For Ca3SbP (Pmm2), the aim is a mean nearest-neighbour distance of 2.901 Å within 0.001 Å. The biaxial strain in the (010) plane is varied, and each setting is calculated with r2SCAN+D3(BJ) in GPAW. Only the settings -2.25, -1.5, -0.75 and 0 % were available for the runs.

At 0 %, the starting point, the result is 2.918 Å. With the value too high, the choice of the next setting follows from the fact that stretching a crystal usually moves its atoms apart. Accordingly, −0.75 % is tried next, and it yields 2.910 Å.

From a straight line through the latest two values, the target falls at roughly −1.59 %. Running the nearest setting, −1.5 %, gives 2.902 Å. This lies within the tolerance, which completes the search.